Which of the 10 crystals that contain titanium reaches a maximum instantaneous d-shell moment of 2.05 μB, within 0.03 μB? The candidates are calculated in turn with PBEsol+DMFT, using w2dynamics. Before the present calculations, all structures were relaxed with r2SCAN. The DMFT results are for the paramagnetic state at 600 K. The following table gives the maximum lasting d-shell moment of the candidates, as obtained in earlier calculations.

```
candidate              max. lasting moment of a d shell (μB)
TiZnO3 (R-3)                                           0.037
ZrTiGe (I4/mmm)                                        0.183
Ti3N (P6_322)                                          0.104
TiGaAu (half-Heusler)                                  0.052
HfTiWSi6 (P2)                                          0.000
TiS (WC type)                                          0.050
TiV3W8 (P-4m2)                                         0.792
TiMnInPt (F-43m)                                       3.293
Zr5TiO6 (P-6)                                          0.000
TiN (WC type)                                          0.224
```

In earlier results for crystals that contain titanium, the maximum lasting d-shell moment and the maximum instantaneous d-shell moment mostly rise together: a larger maximum lasting d-shell moment goes with a larger maximum instantaneous d-shell moment. This is used to select the next candidate.

For Zr5TiO6, taken first, the result is 1.43 μB.

The result falls short of the target. The next candidate therefore has a larger maximum lasting d-shell moment: TiV3W8 (0.792 μB), which gives 2.07 μB.

After two runs, TiV3W8 is found to have 2.07 μB, which meets the target of 2.05 μB.